### Searching crystals that contain arsenic for a target band gap

Among 14 crystals that contain arsenic, one with a band gap within 0.100 eV of 0.872 eV is sought. Calculations with PBEsol+SOC in GPAW are run for one candidate at a time. These calculations start from structures that had already been relaxed with r2SCAN. The following table lists the known mean atomic mass of each candidate.

```json
[
  {"candidate": "Nb2AsP (Cm)", "mean atomic mass (u)": 72.9},
  {"candidate": "Ga4AsN3 (P3m1)", "mean atomic mass (u)": 49.5},
  {"candidate": "Ga2BSbAs2 (P3m1)", "mean atomic mass (u)": 70.3},
  {"candidate": "KAs4BrO6 (P6/mmm)", "mean atomic mass (u)": 42.9},
  {"candidate": "KAs4IO6 (P6/mmm)", "mean atomic mass (u)": 46.8},
  {"candidate": "KAs4ClO6 (P6/mmm)", "mean atomic mass (u)": 39.2},
  {"candidate": "Al3B5As8 (Cm)", "mean atomic mass (u)": 45.9},
  {"candidate": "Al8As5P3 (Amm2)", "mean atomic mass (u)": 42.7},
  {"candidate": "LaFeAsO (P4/nmm)", "mean atomic mass (u)": 71.4},
  {"candidate": "Ga4As3P (Amm2)", "mean atomic mass (u)": 66.8},
  {"candidate": "Ga2AsP (R3m)", "mean atomic mass (u)": 61.3},
  {"candidate": "AlAs (rock salt)", "mean atomic mass (u)": 51.0},
  {"candidate": "NaMgAs (P4/nmm)", "mean atomic mass (u)": 40.7},
  {"candidate": "AlIn2AsP2 (P3m1)", "mean atomic mass (u)": 65.6}
]
```

Among crystals that contain arsenic, a higher mean atomic mass has mostly gone with a smaller band gap in earlier results, and the search uses this as a guide.

1. The search begins with LaFeAsO, which gives 0.000 eV.
2. The result falls short of the target. Moving to a lower mean atomic mass, the next candidate is Ga2AsP (61.3 u), which gives 0.890 eV.

The search ends here, since this crystal meets the target of 0.872 eV.